We seek the biaxial strain in the (001) plane at which ZrGe3O8 (C222) attains a volume per atom of 11.300 Å³, within 0.009 Å³, using rigid-ion Morse calculations in LAMMPS 22 Jul 2025. Calculations are, however, available only at -0.5, 0, +0.5 and +1 %, so the answer must be drawn from these settings alone.

Starting at 0 %, one obtains 11.238 Å³.

Because stretching a crystal usually gives it more volume, a value that is too low indicates which side of the range to explore. The next run, at +1 %, yields 11.361 Å³.

A linear estimate from the last two points places the target near +0.50 %, so the next run is at +0.5 %, the closest setting available. It gives 11.299 Å³.

The target of 11.300 Å³ is thereby met to within the tolerance, and the search stops here.